The question is this. At which share of Sb replaced by Bi does the mean nearest-neighbour distance of B4SbAsP2 (Pmm2) reach 2.0369 Å, within 0.0009 Å? Calculations with GFN1-xTB in tblite 0.8.0 will answer it. The choice of setting is limited. A run can be made at 0, 33.3, 66.7 and 100 % only.

The first setting is 0 %. It gives 2.0250 Å. The value from the first run is too low. That run used the outermost setting, so nothing lies further in that direction. We therefore turn to 66.7 %, and obtain 2.0368 Å. That value falls within the tolerance, and the search stops here.